### Finding the biaxial strain in the (10-10) plane at which Ga2InBi3 (P3m1) reaches a target density

Target: a density of 6.782 g/cm³ ± 0.009 g/cm³ for Ga2InBi3 (P3m1). Runs with PBE in Quantum ESPRESSO vary the biaxial strain in the (10-10) plane until the target is met. Runs are possible only at 0, +0.75, +1.5 and +2.25 %.

A run at 0 % opens the search with 6.839 g/cm³. Because stretching a crystal usually lowers its density, a value that is too high calls for a step toward +1.5 %. That run yields 6.724 g/cm³.

The linear estimate from the last two runs is about +0.74 %. We run at +0.75 %, the closest available setting, and get 6.779 g/cm³. This meets the target of 6.782 g/cm³ within the tolerance, and the search stops.